Which of 12 crystals that contain indium has an effective electron mass of 0.069 mₑ, within 0.010 mₑ? To find out, I calculated the effective electron mass with SCAN in VASP for one candidate after another. Before these calculations, the crystal structures were relaxed with r2SCAN.

The table below lists the band gap of each candidate, taken from earlier calculations.

| candidate | band gap (eV) |
|---|---|
| AlIn2As2P (Imm2) | 0.9 |
| In2O3 (Pbcn) | 1.4 |
| Al3In5N8 (C2/m) | 1.6 |
| Al2GaIn5Sb2P6 (Fmm2) | 0.6 |
| Sc5In2N7 (C2/m) | 1.3 |
| LuInO3 (R-3c) | 1.9 |
| AlInO3 (R-3c) | 2.7 |
| Zn3AlInO6 (R3m) | 1.0 |
| Al2Ga5InSb2P6 (Fmm2) | 0.9 |
| Al2Ga3In2BP8 (Pm) | 1.1 |
| AlIn3B2N6 (Cm) | 1.0 |
| Y2Sc2InN5 (C2/m) | 1.2 |

Among crystals that contain indium, the earlier calculations mostly pair a larger band gap with a larger effective electron mass. I applied this rule only to crystals that contain indium when choosing the next candidate. The first candidate was AlIn3B2N6. Its effective electron mass came out as 0.220 mₑ. The result was above the target, so the next run was AlIn2As2P, with its smaller band gap of 0.9 eV. It gave 0.070 mₑ. That matches the target of 0.069 mₑ within the tolerance, which makes this crystal the one sought. The search took two runs.